Pressure and the c-axis product of resistivity and mean free path of MgB2 (P6/mmm)

Problem: determine the pressure that gives MgB2 (P6/mmm) a c-axis product of resistivity and mean free path of 9.796 ×10⁻¹⁶ Ω m² ± 0.040 ×10⁻¹⁶ Ω m². Method: PBE, as run in GPAW. Calculations are available only at the following settings: 0, 3, 6 and 9 GPa.

The search starts at 0 GPa. The result there is 10.598 ×10⁻¹⁶ Ω m². An extreme setting was used first, and the value it produced is above the target. Because no setting lies further out, the search proceeds inward to 3 GPa, which gives 10.305 ×10⁻¹⁶ Ω m². From a linear estimate based on the last two runs, the target should be reached at roughly 8.2 GPa. The nearest available setting is 9 GPa, so the next run is made there. It gives 9.793 ×10⁻¹⁶ Ω m². Since this value is within the tolerance, no further run is needed. In total, the search took three runs.